There are 10 crystals that contain mercury to choose from. We look for one with a mean nearest-neighbour distance of 3.116 Å, within 0.010 Å, calculating one candidate at a time with LDA in CP2K 2026.2.

For each candidate, the mean atomic mass is known in advance, as listed below.

```
candidate      structure  mean atomic mass (u)
Zn5HgS6             P3m1                 59.99
Zn4HgSe2S3           R3m                 71.62
HgS          zinc blende                116.33
Hg3Se2S             P3m1                131.96
ZnHg3Te2Se2           Pm                135.04
LaAlHg2          Heusler                141.77
HgS               P6_3mc                116.33
Zn3HgTe2Se2         P3m1                101.23
Cd4HgSe2S3           R3m                 90.44
MgHg3SeS3             Pm                100.15
```

In earlier results for crystals that contain mercury, the mean atomic mass and the mean nearest-neighbour distance mostly rise together, so a higher mean atomic mass points to a larger mean nearest-neighbour distance. This rule informs the choice.

1. Starting with Zn4HgSe2S3, we obtain 2.350 Å.
2. The result falls short of the target. We therefore turn to LaAlHg2, whose mean atomic mass of 141.77 u is higher. Its value is 3.110 Å.

With this result the target is met within the tolerance. This crystal is the answer, and the search took two runs.